## Finding a crystal with a chosen mean nearest-neighbour distance among crystals that contain fluorine

Which of 11 crystals that contain fluorine has a mean nearest-neighbour distance of 2.40 Å, to within 0.02 Å? We calculate the mean nearest-neighbour distance for one candidate at a time, using PET-OMat-S in UPET. The mean atomic mass is already known for every candidate and is listed in the table below.

| candidate | structure | mean atomic mass (u) |
|---|---|---|
| ZnCoF4 | Cmmm | 33.38 |
| Cs3CuF5 | P4/mbm | 61.92 |
| MgF2 | P6_3/mmc | 20.77 |
| MnNiF4 | Cmmm | 31.60 |
| LaOF | P4/nmm | 57.97 |
| Sn2OF5 | C2/m | 43.55 |
| NaCr2AgF8 | Immm | 32.24 |
| BaSrF4 | Pmn2_1 | 50.16 |
| LiCu2F5 | Cmcm | 28.63 |
| KNaNiF4 | I4mm | 28.11 |
| CoNiF4 | Cmmm | 32.27 |

The search is guided by a trend seen in earlier results for crystals that contain fluorine. In these, the ones with a higher mean atomic mass mostly have a larger mean nearest-neighbour distance as well.

First we calculate KNaNiF4 and obtain a mean nearest-neighbour distance of 2.14 Å. The value lies below the target, so the next candidate should have a higher mean atomic mass. We take Sn2OF5, with 43.55 u, and obtain 2.04 Å. The step to Sn2OF5 went against the rule of thumb and away from the target. The mean atomic mass alone does not settle the matter, so we go on. Since the result is too low, we choose Cs3CuF5, whose mean atomic mass of 61.92 u is higher. The calculation gives 2.40 Å. We have therefore found the crystal we were looking for, after three runs in total.